### Finding the biaxial strain in the (001) plane that gives NaAlSi2O6 (C2/c) a chosen mean nearest-neighbour distance

Goal: find the biaxial strain in the (001) plane at which the mean nearest-neighbour distance of NaAlSi2O6 (C2/c) equals 1.7223 Å to within 0.0009 Å. Method: PET-OMat-S+D3(BJ) calculations in UPET. The available settings are -1.5, -0.75, 0, +0.75 and +1.5 %. Values between them cannot be run.

The first run, at -0.75 %, gives 1.7179 Å.

The next run uses 0 % and gives 1.7227 Å. This choice follows from two facts: the value so far is too low, and stretching a crystal usually moves its atoms apart. This lies within the tolerance around the target, and the search is complete after two runs.